This entry searches 11 crystals of four elements for one with a volume per atom of 16.0 Å³, within 0.6 Å³. Each candidate is calculated in turn with r2SCAN in VASP.

The mean atomic mass of each candidate is already known and listed below.

```json
[
  {"candidate": "Ge2Sn2TeSe3 (Cm)", "mean atomic mass (u)": 93},
  {"candidate": "ZrHfSi2O8 (Pmmm)", "mean atomic mass (u)": 38},
  {"candidate": "CaTaNO2 (P4mm)", "mean atomic mass (u)": 53},
  {"candidate": "Hf2NbCN2 (Imm2)", "mean atomic mass (u)": 82},
  {"candidate": "Si5Ge2PbC4 (R3)", "mean atomic mass (u)": 45},
  {"candidate": "InB2PN2 (P3m1)", "mean atomic mass (u)": 33},
  {"candidate": "Zn2Sn2SbAs3 (C2)", "mean atomic mass (u)": 89},
  {"candidate": "Al2GaInP4 (P-4m2)", "mean atomic mass (u)": 45},
  {"candidate": "Ba2YNbO6 (Fm-3m)", "mean atomic mass (u)": 55},
  {"candidate": "HfWTe2Se2 (P2/m)", "mean atomic mass (u)": 129},
  {"candidate": "Ta2Nb4AsP5 (Imm2)", "mean atomic mass (u)": 80}
]
```

In earlier results for crystals of four elements, the ones with a higher mean atomic mass mostly had a larger volume per atom as well. This serves as a guide for the search.

1. The first candidate is Ba2YNbO6, and its volume per atom comes out as 15.1 Å³.
2. Too low. Moving to a higher mean atomic mass, the next choice is Ta2Nb4AsP5 (80 u), which yields 16.2 Å³.

That matches 16.0 Å³ within the tolerance, so this crystal is the one sought, found after two runs.